Which of the crystals that contain copper has the wanted mean nearest-neighbour distance

The task here is to find, among 10 crystals that contain copper, a crystal whose mean nearest-neighbour distance is 2.4595 Å within 0.0200 Å. Each candidate is calculated in turn with r2SCAN in VASP 6.6.1. For every candidate we already know the mean atomic mass, as given in the following table.

| candidate | structure | mean atomic mass (u) |
|---|---|---|
| Ga4Cu2AsPSe4 | C222 | 68.98 |
| Ni7Cu | Fm-3m | 59.30 |
| InCuAg | P-6m2 | 95.41 |
| K2CuSbI6 | Fm-3m | 102.49 |
| NiCuAu2Sn2 | Immm | 125.60 |
| NiCu6Pt | P-6m2 | 79.38 |
| Cu2AgPd3Sn2 | Pm | 98.96 |
| CaCuBi | P6_3/mmc | 104.20 |
| NaCuCl2 | R-3m | 39.36 |
| Cu3PS4 | Pc | 43.73 |

We know from earlier results that, within crystals that contain copper, a higher mean atomic mass usually comes with a larger mean nearest-neighbour distance, and we let this guide the choice. For CaCuBi, the first candidate, the calculation yields 2.8714 Å. To bring the value down, the next candidate is Ni7Cu, with a lower mean atomic mass, namely 59.30 u. Its result is 2.4669 Å. With this value inside the tolerance, the search is complete after two runs, and this crystal is the one sought.